Target: a Fermi velocity of 5.353 ×10⁵ m/s for Tc (hcp), to within 0.020 ×10⁵ m/s. Variable: pressure. Calculations: PBE, Quantum ESPRESSO 7.5. Calculations are available only at 0, 5, 10 and 20 GPa.

Starting at 0 GPa, the value obtained is 5.121 ×10⁵ m/s. Run 1 was placed at a boundary setting and returned a value below the target. All remaining candidates lie on one side of it. The next run, at 5 GPa, returned 5.242 ×10⁵ m/s. By a linear estimate from the two latest runs, the target lies at about 9.6 GPa. The run is made at 10 GPa, the nearest possible setting, and gives 5.361 ×10⁵ m/s. This meets the target within the tolerance. No further runs were made.